The task is to pick out, from 13 crystals of space group R-3m, one that has a c-axis phonon-limited resistivity at 300 K of 23.7 μΩ cm within 1.0 μΩ cm. We calculate the c-axis phonon-limited resistivity at 300 K for a single candidate at a time with PBEsol, run in the unnamed plane-wave code.

The table below lists the Drude plasma energy of all candidates, taken from calculations done earlier.

```
candidate  Drude plasma energy (eV)
AlAg                          8.079
Re2W3                         7.938
Hf2Al3Ni                      3.600
AuPt                          6.908
Lu                            3.649
AgPt                          7.004
CuPt                          7.083
Al2PN                         5.765
Sc2PSe                        4.574
YSi2                          4.379
Ti2GaC                        3.900
Hf2Al3Rh                      3.794
Ti2C                          3.682
```

For crystals of space group R-3m, earlier results suggest that a higher Drude plasma energy usually goes together with a lower c-axis phonon-limited resistivity at 300 K. This gives us a useful hint about which candidate to try next. A first calculation for YSi2 gives 24.8 μΩ cm. To bring the value down toward the target, we pick a crystal with a higher Drude plasma energy, namely Sc2PSe with 4.574 eV. It yields 23.8 μΩ cm. So this is the crystal we were looking for, with a result close enough to 23.7 μΩ cm. The search took two runs.